## Finding the biaxial strain in the (0001) plane that gives CdSe (wurtzite) the volume per atom I want

The question is at which biaxial strain in the (0001) plane the volume per atom of CdSe (wurtzite) reaches 29.30 Å³, within 0.05 Å³, and PW91 calculations in SIESTA are used to find it. We can run the calculation at -1.6, -0.8, 0, +0.8 and +1.6 % and at no other setting.

The first run, at -1.6 %, gives 28.80 Å³. At this point the result is too low. We know that stretching a crystal usually gives it more volume, so the search moves to 0 %, and that run gives 29.27 Å³. That is within the tolerance of the target, so the search stops here.